Adjusting the biaxial strain in the (001) plane to obtain the required mean nearest-neighbour distance in AlCu (C2/m)

This section determines, by PET-OMat-S calculations in UPET, the biaxial strain in the (001) plane that brings the mean nearest-neighbour distance of AlCu (C2/m) to 2.4718 Å with a tolerance of 0.0005 Å. The available runs are restricted to 0, +0.75, +1.5 and +2.25 %.

At 0 %, the starting point, the result is 2.4641 Å. It is known that stretching a crystal usually moves its atoms apart. With the present value too low, the search therefore moves to +0.75 %, which returns 2.4682 Å. The last two points, joined by a straight line, meet the target at around +1.41 %. Taking the nearest available setting, +1.5 %, the result is 2.4719 Å. This is within tolerance of the target, so the search ends here.